**Searching potassium-doped crystals for a target maximum gap near the Fermi level**

This search goes through 9 potassium-doped crystals until one reaches a maximum gap near the Fermi level of 3.79 eV within 0.20 eV. Calculations use PBEsol in GPAW 26.7.0, one candidate at a time. Known values of distance to the site's neighbours from earlier calculations are collected here for all candidates.

| candidate | crystal structure | defect | mean distance to neighbours (Å) |
|---|---|---|---|
| Rb2SnBr6 | Fm-3m | K-doped, cell of 36 atoms | 3.7356 |
| RbMgH3 | cubic perovskite | K-doped, cell of 40 atoms | 2.8435 |
| Cs2P3 | Fmmm | K-doped, cell of 30 atoms | 3.4732 |
| CsRbNaScF6 | F-43m | K-doped, cell of 40 atoms | 3.0043 |
| BaSrCa2Sn2 | Pmn2_1 | K-doped, cell of 24 atoms | 3.3843 |
| CsSi | I4_1/acd | K-doped, cell of 32 atoms | 3.7548 |
| NaLi2H3 | P-3m1 | K-doped, cell of 54 atoms | 2.4488 |
| Ba3CdF8 | Pm | K-doped, cell of 24 atoms | 2.8346 |
| BaZrO3 | cubic perovskite | K-doped, cell of 35 atoms | 3.0099 |

The choice of candidate follows a trend seen in earlier results for potassium-doped crystals: a larger distance to the site's neighbours mostly comes with a smaller maximum gap near the Fermi level.

First, K-doped Cs2P3 is calculated, giving a maximum gap near the Fermi level of 0.70 eV. That is too low, so a crystal with a smaller distance to the site's neighbours comes next: K-doped RbMgH3, with a distance to the site's neighbours of 2.8435 Å. It gives 2.16 eV. Too low. The next candidate, K-doped NaLi2H3, has a smaller distance to the site's neighbours of 2.4488 Å and gives 3.71 eV. With this result, the sought crystal is found and the search is complete.